### Looking through crystals of space group F-43m for a given formation energy

Let's find which of 12 crystals of space group F-43m reaches a formation energy of -2.68 eV/atom, within 0.10 eV/atom. The formation energy of each candidate comes from PBE in VASP, one at a time.

Earlier calculations give us the mean nearest-neighbour distance for each candidate. They are collected here:

```
candidate    mean nearest-neighbour distance (Å)
CsLiCrO4                                    1.95
K2MgZrO4                                    2.37
ScTiIr6B                                    2.24
TiNiRuW                                     2.65
MoSBr                                       2.50
YFeNi4O8                                    1.98
VFeCoGe                                     2.49
AlNiAgRu                                    2.64
KAgSiF6                                     1.94
TiNi4W                                      2.50
MgSc4ZnN4F4                                 2.06
CaEuHfTiO6                                  2.14
```

Earlier results for crystals of space group F-43m show that those with a larger mean nearest-neighbour distance mostly have a higher formation energy. That gives us a way to choose the next candidate.

1. So we try CsLiCrO4 first, and the formation energy is -2.10 eV/atom.
2. Too high. We go to a smaller mean nearest-neighbour distance and take KAgSiF6, whose mean nearest-neighbour distance is 1.94 Å. That gives -2.65 eV/atom.

That meets the target of -2.68 eV/atom within the tolerance, so this crystal is the answer. The search took two runs.